In this example, the question is which of 8 crystals of space group Cm that contain phosphorus has a minimum direct gap of 0.369 eV, within 0.040 eV. We calculate the minimum direct gap for one candidate at a time, using PBE+D3(BJ) in Quantum ESPRESSO. From earlier calculations we already know the formation energy of each candidate. The table lists them.

| candidate | formation energy (eV/atom) |
|---|---|
| AlB3PN3 | −0.55 |
| Cd2SbPS6 | −0.38 |
| AlB5P3N3 | −0.36 |
| GaB3PN3 | −0.36 |
| AlSb2AsP2 | 0.06 |
| AlB2PN2 | −0.51 |
| SiGeP2 | −0.07 |
| GaAsP2 | −0.03 |

Here a trend helps: among crystals of space group Cm that contain phosphorus, a higher formation energy mostly goes with a smaller minimum direct gap, according to earlier results. This guides which candidate to try next.

Starting with AlB3PN3, the calculation yields 1.434 eV. Because the result is too high, we choose SiGeP2, whose formation energy of −0.07 eV/atom is higher. Its result is 0.374 eV. This crystal matches the target, which ends the search after two runs.